To find the biaxial strain in the (0001) plane at which WTeSe (P-6m2) has a volume per atom of 21.873 Å³, within 0.050 Å³, a series of MACE-MPA-0+D3(BJ) calculations was run in MACE. Runs can be performed at -1.5, -0.75, 0, +0.75 and +1.5 %, and at no settings in between.

The first run, at +1.5 %, gives 22.846 Å³. At this point the result is too high. It is known that stretching a crystal usually gives it more volume. This points the search toward 0 %, where the value is 22.365 Å³. According to a straight line through the previous two runs, the target lies at about −1.53 %. At −1.5 %, the setting closest to this, the calculation gives 21.900 Å³. The value is close enough to the target, and the search ends after three runs.